Screening tin-doped crystals for a target substitution energy

We search 8 tin-doped crystals for one with a substitution energy of 1.944 eV within 0.200 eV, calculating substitution energy with SevenNet-l3i5 in SevenNet for one candidate at a time.

From earlier calculations, the candidates have the following changes in volume per atom:

```
candidate	crystal structure	defect	change in volume (%)
Al7Ga	Cmmm	Sn-doped, cell of 32 atoms	2.074
ScInSi2O7	C2	Sn-doped, cell of 44 atoms	0.709
LiAlS2	P3m1	Sn-doped, cell of 36 atoms	2.614
AlIn5As6	Cm	Sn-doped, cell of 24 atoms	0.457
ZnIn4CdO8	F-43m	Sn-doped, cell of 28 atoms	0.394
Ti2NbN3	I4/mmm	Sn-doped, cell of 30 atoms	1.631
Al5GaN6	Cm	Sn-doped, cell of 24 atoms	4.681
AlGa2In3P6	C2	Sn-doped, cell of 36 atoms	0.013
```

For tin-doped crystals, a higher substitution energy is mostly found together with a larger change in volume per atom, according to earlier results. Candidates are chosen accordingly.

1. For Sn-doped ZnIn4CdO8, the first candidate, the calculated substitution energy is 0.130 eV.
2. The last value lies below the target. Moving to a larger change in volume per atom, Sn-doped Al7Ga (2.074 %) is calculated, and 0.368 eV is obtained.
3. The result is too low. Next is a crystal with a larger change in volume per atom: Sn-doped Al5GaN6, with 4.681 %. It gives 4.609 eV.
4. Assuming a straight line through the last two results, the target lies at a change in volume per atom of about 3.043 %. Sn-doped LiAlS2 (2.614 %) is closest and yields 1.713 eV.

We find no crystal that meets the criterion. The expected change in volume per atom lies between 2.614 % and 4.681 %, as inferred from the computed values and the rule used to select candidates. None of the candidates not yet computed has a change in volume per atom in that range. The closest computed value, 1.713 eV, belongs to Sn-doped LiAlS2.